This search varies the biaxial strain in the plane normal to [001] for MgTe (wurtzite). The target is a pressure of -0.91 GPa, give or take 0.04 GPa. The calculations use PBEsol in the unnamed plane-wave code. Calculations can be done for +0.6, +1.2, +1.8, +2.4 and +3 % and for no other setting.

At +1.2 %, the first run yields -0.46 GPa. The current value is too high. The next setting follows from physics, because stretching a crystal lowers the pressure in it. We choose +1.8 %. It yields -0.68 GPa. A linear estimate from the last two runs points to about +2.43 %. We run at +2.4 %, the closest setting available. The result is -0.89 GPa. The result lies within the tolerance. No further runs are needed.

Here are the runs described above, listed in the order made.

\begin{tabular}{lr}
\hline
strain (\%) & pressure (GPa) \\
\hline
1.2 & -0.46 \\
1.8 & -0.68 \\
2.4 & -0.89 \\
\hline
\end{tabular}